Search across 14 sheets that contain sulfur. Target electron affinity: 4.29 eV ± 0.08 eV. Each candidate is run with HSE06 in VASP. Structures were relaxed beforehand with PBE+D3(BJ).

For each candidate, band gap is already known from earlier calculations:

```
candidate	form	band gap (eV)
TiS3	2 layers	1.12
ZrSnS4	3 layers	0.96
HfTiS4	2 layers	1.03
Hf2TiSnS8	single layer	1.33
As2S3	single layer	2.91
Mo2TeS3	2 layers	1.63
GaS	2 layers	2.85
Al2SeS	single layer	2.87
WS2	turned 180°, S over a hollow	2.05
W3MoS8	single layer	2.46
InS	2 layers	2.30
WMo3S8	single layer	2.40
Pt3SnS8	single layer	2.32
HfS2	single layer	2.03
```

Among sheets that contain sulfur, earlier results link a larger band gap to a smaller electron affinity in most cases. The search uses this to pick the next candidate.

First candidate: TiS3. Electron affinity: 4.72 eV.

The result is above target, so Mo2TeS3, with a larger band gap of 1.63 eV, is next. It gives 4.64 eV.

This is too high, so a crystal with a larger band gap comes next: HfS2, whose band gap is 2.03 eV. It gives 4.90 eV.

HfS2 breaks the rule of thumb. Other factors besides band gap matter here. Result too high. Next candidate W3MoS8, band gap 2.46 eV, larger than before. Result 3.71 eV.

From a linear estimate, the target lies at a band gap of about 2.25 eV. InS has 2.30 eV and yields 4.30 eV.

This crystal is the one the search was looking for.